Calculations with PET-OMat-S, performed in UPET, are used to determine the shear strain between [11-20] and [1-100] at which the mean nearest-neighbour distance of MgPd4O8 (R-3m) equals 2.0215 Å to within 0.0010 Å. Calculations are available only at the following settings: 0, +1.2, +2.4 and +3.6 %.

Starting at +3.6 %, one obtains 2.0191 Å. The first run used the extreme setting, and the value it gave is too low. Only settings on one side of the range remain, so +2.4 % is tried next. It gives 2.0221 Å. With this result inside the tolerance, the search is complete after two runs.